The aim is to find the biaxial strain in the (001) plane at which Si4SnC5 (Imm2) has a volume per atom of 11.3 Å³, to within 0.1 Å³. Calculations use PET-OMAD-S in UPET 0.3.1. The available settings are -4.5, -3, -1.5 and 0 %. No other settings can be run.

The first run, at -1.5 %, gives 11.1 Å³.

The last result is too low, and stretching a crystal usually gives it more volume. The next setting is 0 %. It yields 11.3 Å³.

The result meets the target of 11.3 Å³ within the tolerance. The search ends after two runs.